The task is to determine the strain along [001] under uniaxial stress that brings the density of ZrMoC2 (P4/mmm) to 7.673 g/cm³, allowing a deviation of 0.005 g/cm³. Each run is a PET-OMAD-S calculation in UPET. Consider only 0, +0.75, +1.5 and +2.25 %, since runs at any other setting are not possible here.

We begin at 0 % and obtain 7.750 g/cm³.

The current result is too high. It is known that stretching a crystal usually lowers its density. The search therefore moves to +0.75 %, which gives 7.713 g/cm³.

A straight line through the last two runs reaches the target at about +1.56 %. The nearest available setting is +1.5 %, which gives 7.676 g/cm³.

The value is accepted. In total, three runs were made.